The density of Mg2Pb (antifluorite) depends on the share of Pb replaced by Ge. Runs with PBEsol in VASP are used to find where it comes to 3.1 g/cm³, within 0.1 g/cm³. Runs can only be done at 0, 25, 50, 75 and 100 %. Nothing in between is available.

Starting at 0 %, the calculation returns 5.3 g/cm³. With the first run at an extreme setting giving too high a value, there was only one way to go, and 50 % was run next, giving 4.4 g/cm³. Right direction, but too short a step. The run at 75 %, further on, yields 3.8 g/cm³. The target is still ahead in the same direction. At 100 %, the result is 3.1 g/cm³. That is close enough to the target of 3.1 g/cm³, so the search stops here after four runs.